The question addressed here is which of 14 crystals that contain zirconium has a transverse speed of sound of 1.47 km/s, within 0.10 km/s. The transverse speed of sound is calculated with SevenNet-0 in SevenNet for one candidate at a time. For all candidates the mean atomic mass is known in advance, as the following table shows.

| candidate | structure | mean atomic mass (u) |
|---|---|---|
| Zr2VRu3Si3 | Amm2 | 69.0 |
| Zr7VN8 | P-3m1 | 50.1 |
| ZrHf2N2 | R3m | 95.2 |
| Zr3HfNb2Zn6 | Cmm2 | 85.9 |
| Zr2HfSiO8 | C222 | 43.1 |
| ZrHf3W2N6 | R3 | 89.9 |
| ZrVSi4 | P2/c | 42.4 |
| ZrSiO4 | I4_1/amd | 30.6 |
| ZrTiNbN3 | Imm2 | 45.7 |
| ZrHfMn4 | P6_3mc | 81.6 |
| ZrAlC2 | R-3m | 35.6 |
| Zr2HfNbO8 | Cm | 48.5 |
| Sc4ZrHfO10 | Amm2 | 38.1 |
| SrZrO3 | cubic perovskite | 45.4 |

For crystals that contain zirconium, earlier results indicate that a higher mean atomic mass mostly comes with a lower transverse speed of sound. This relation is used to direct the search.

The search opens with Zr3HfNb2Zn6, for which the transverse speed of sound comes to 1.23 km/s.

With the value too low, the next choice is Zr2VRu3Si3, which has a lower mean atomic mass of 69.0 u and gives 2.48 km/s.

The last two results, joined by a straight line, point to a mean atomic mass of about 82.7 u. The search therefore continues with ZrHfMn4, whose mean atomic mass of 81.6 u is the closest among those left, and obtains 1.53 km/s.

It follows that this is the crystal being looked for, found after three runs.